GaAlN2 (Pmn2_1): reaching a target minimum direct gap by varying the pressure

For GaAlN2 (Pmn2_1), the pressure is changed until the minimum direct gap comes to 3.03 eV, within 0.01 eV. Method: PBE. Program: FLEUR MaX-R8.1. Relaxation of the structures was done earlier, with PBEsol. Runs are available only at 0, 2, 4 and 6 GPa.

First run: 0 GPa, giving 2.95 eV. The first run used the setting at the end of the range, and its value was too low. Only settings on one side remain. The next run uses 4 GPa and gives 3.10 eV. A straight line through the last two runs reaches the target at about 2.1 GPa. The nearest setting available is 2 GPa. It gives 3.03 eV. This is within the tolerance. The search ends.